We are looking for a crystal among 11 crystals that contain selenium whose minimum optical phonon frequency is 22.26 cm⁻¹ to within 1.00 cm⁻¹. The minimum optical phonon frequency is calculated for one candidate after another, using r2SCAN in the unnamed plane-wave code. The following table gives, for each candidate, the volume per atom found in earlier calculations.

```
candidate	structure	volume per atom (Å³)
ZnTlAsSe	R3m	26.9
Cu3AsSe3S	R3m	20.6
MgSe	P4_2/mnm	27.4
Cd2HgSe3	P3m1	29.1
In2Se2S	Imm2	29.0
Zn3SeS2	P3m1	20.6
Na2H6SeSO10	P1	11.1
LiAgB2Se4	I-4	18.5
HgSe	P3_221	27.8
Hg3TeSeS	Imm2	30.2
Cd3HgSe4	P3m1	29.0
```

A useful guide here comes from earlier results for crystals that contain selenium. In these, a larger volume per atom is mostly found together with a lower minimum optical phonon frequency, and we chose candidates accordingly. The calculation for LiAgB2Se4, the first candidate, gives 57.77 cm⁻¹. That lies above the target, so we move to Hg3TeSeS, which has a larger volume per atom of 30.2 Å³. The calculation gives 11.84 cm⁻¹. A straight line through the last two results puts the target at a volume per atom of about 27.5 Å³. Of the candidates left, MgSe comes nearest, with 27.4 Å³, and it gives 27.16 cm⁻¹. Drawing a straight line through the last two results, we expect the target near a volume per atom of 28.3 Å³. The closest remaining candidate is HgSe (27.8 Å³), which yields 29.82 cm⁻¹. The result for HgSe moved away from the target, against the rule of thumb. So the volume per atom is not all that counts, and we continue the search. We need to bring the value down, so the next crystal should have a larger volume per atom. We pick Cd2HgSe3 (29.1 Å³) and get 22.21 cm⁻¹. This is the crystal we were looking for, so the search ends here after five runs.